I want to find the pressure at which the lattice parameter c of Zr2Pb3O7 (I4/mmm) reaches 21.163 Å, within 0.030 Å, using revPBE calculations in the unnamed code. Runs are possible at 0, 3, 6 and 12 GPa and at no other setting.

At 0 GPa the result is 21.345 Å. The current value is too high, and pressure usually shortens the lattice parameters. That points me to 6 GPa, which came out at 21.037 Å. The linear estimate from the last two runs is about 3.5 GPa. I used 3 GPa, the closest setting, and got 21.184 Å. This is within tolerance, so the search ends after three runs.